This section follows a search for the biaxial strain in the (001) plane that gives YScNb2O8 (P2) a minimum direct gap of 3.61 eV, within 0.01 eV, the minimum direct gap being calculated with PBEsol in VASP. The search is confined to the settings -1.5, -0.75, 0, +0.75 and +1.5 %, since these are the only ones at which a run can be made.

At 0 %, the starting point, the result is 3.54 eV.

This is too low, and since a single run does not show which way to go, a second run is made at −0.75 %. It gives 3.50 eV.

Taking the last two results as lying on a straight line gives an estimate of about +1.31 % for the target. The closest setting available is +1.5 %, where the calculation gives 3.62 eV.

The result falls within the tolerance of the target, and the search is complete after three runs.